The aim is to find the share of As replaced by P at which the maximum zone-centre vibration frequency of CaAgAs (P-62m) reaches 240.40 cm⁻¹, within 2.00 cm⁻¹. This is determined by calculations with PBEsol in VASP 6.6.1. Calculations are available only at the following settings: 0, 33.3, 66.7 and 100 %.

A first calculation at 66.7 % gives 260.00 cm⁻¹. Too high so far. The direction cannot be inferred from a single run, so the next run is at 100 %, with a result of 273.15 cm⁻¹. The direction of the last step was wrong. Reversing it, the next run at 33.3 % gives 243.52 cm⁻¹. Moving further in the same direction, the next run at 0 % gives 239.07 cm⁻¹, since the last step was not sufficient. The deviation from the target is within the tolerance. The search therefore ends.